# Finding the biaxial strain in the (100) plane at which Ge2TeS (Pm) reaches a target volume per atom

Calculations with PBE in VASP 6.6.1 determine at which biaxial strain in the (100) plane the volume per atom of Ge2TeS (Pm) reaches 25.9 Å³ within 0.1 Å³. The accessible settings are limited to -1.6, -0.8, 0, +0.8 and +1.6 %.

The calculation at 0 % comes first and gives 26.2 Å³. The result is too high. It is known that stretching a crystal usually gives it more volume, which points to −0.8 %. The run at −0.8 % gives 25.9 Å³. The target of 25.9 Å³ is thus met within tolerance, after two runs.